The question here is at which share of S replaced by Se the band gap of BaS2 (C2/c) reaches 1.164 eV, within 0.030 eV. I answered it with PBE calculations in VASP. I could run the calculations only at the following settings: 0, 25, 50, 75 and 100 %.

My first calculation was made at 100 % and gave 0.662 eV.

Since the first result, taken at the outermost setting, was too low, only one direction was left to explore. The next run used 50 % and returned 1.094 eV.

Going further in the same direction, to 25 %, gave 1.163 eV.

With this value inside the tolerance, I ended the search, having made three runs.